Question: at which pressure does the lattice parameter a of Ge7TeSe6 (C2/m) reach 17.03 Å, within 0.02 Å? Calculations with PBEsol in GPAW 26.7.0 are used to answer it. Only the following settings can be checked: 0, 1.5, 3 and 4.5 GPa.

Run 1 was made at 0 GPa and gave 17.28 Å. At this stage the value is too high. Given that pressure usually shortens the lattice parameters, 1.5 GPa is the setting to try. It returns 17.15 Å. The next setting comes from a straight line through the last two runs, which hits the target at roughly 2.9 GPa. Nearest available is 3 GPa, with 17.04 Å. Since this is within tolerance, the search ends after three runs.